PBE calculations in CP2K are used to find, among 15 films that contain selenium, one with an electron affinity of 4.137 eV. A result within 0.060 eV counts as a match. Candidates are calculated one by one. Before these calculations, each structure had been relaxed with PBEsol. Earlier calculations give the band gap of each candidate. They are listed below.

| candidate | crystal structure | film | band gap (eV) |
|---|---|---|---|
| Ge4Sn2Te3Se3(010) | Cm | 18.8 Å | 0.331 |
| Ge4TeSeS2(010) | Cm | 5.9 Å | 0.648 |
| MgPbSeS(11-20) | R3m | 6.0 Å | 0.854 |
| PdPtSe2S2(001) | P2_1/c | 5.6 Å | 0.715 |
| Pb5Se2S3(11-20) | R-3m | 8.5 Å | 1.176 |
| La2SeO2(11-20) | P-3m1 | 4.0 Å | 2.491 |
| MnCdTeSe(11-20) | R3m | 4.4 Å | 0.848 |
| BiSbTe2Se(010) | Cm | 8.5 Å | 0.424 |
| Sn2Sb2Te4Se(010) | Cm | 12.2 Å | 0.318 |
| GeSnTeSe(010) | Cm | 8.4 Å | 0.556 |
| Sb4Te3Se3(010) | C2/m | 6.2 Å | 0.000 |
| Pb5TeSe4(100) | C2/m | 6.3 Å | 0.527 |
| Hg5Te2Se2S(11-20) | R3m | 6.6 Å | 0.909 |
| TiSnSe4(110) | Imma | 7.8 Å | 0.275 |
| Pb4TeSe2S(110) | P4mm | 6.1 Å | 1.054 |

Within films that contain selenium, the electron affinity is mostly smaller where the band gap is larger. Earlier results show this trend. It guides which candidate comes next. Starting with PdPtSe2S2(001) gives 4.455 eV. This is too high. A crystal with a larger band gap is next: Hg5Te2Se2S(11-20), with 0.909 eV. It gives 4.159 eV. The crystal meets the target. No further candidates are needed.